# Finding the biaxial strain in the (0001) plane that gives TiMo2C3 (P-6m2) the wanted volume per atom

Task: find the biaxial strain in the (0001) plane at which the volume per atom of TiMo2C3 (P-6m2) reaches 10.916 Å³, within 0.040 Å³. We answer this with SevenNet-l3i5 calculations in SevenNet. The available settings are 0, +1.5, +3 and +4.5 %. No other values can be used.

First we calculate at +4.5 %. This gives 11.156 Å³. So far the result is too high. We use a known fact here: stretching a crystal usually gives it more volume. This points to +1.5 %, which gives 10.668 Å³. A straight line through the last two points crosses the target near +3.0 %. The closest setting we can run is +3 %. It gives 10.908 Å³. This is close enough to 10.916 Å³. We stop after three runs.